The lattice parameter a of YS (rock salt) is to be brought to 5.567 Å, within 0.007 Å, by choice of the share of S replaced by P. Runs at several settings are calculated with PBEsol in VASP 6.6.1. No settings other than 0, 25, 50, 75 and 100 % are accessible for the runs.

The first run is made at 100 %, and 5.603 Å is obtained. Too high a value was returned by the first run, made at an extreme setting. This left settings on a single side, of which 50 % was taken next. It gave 5.531 Å. From a straight line through the last two results, the target is expected near 75 %. The run is made at 75 % and gives 5.567 Å. With this, the target of 5.567 Å is met within the tolerance, and the search is ended.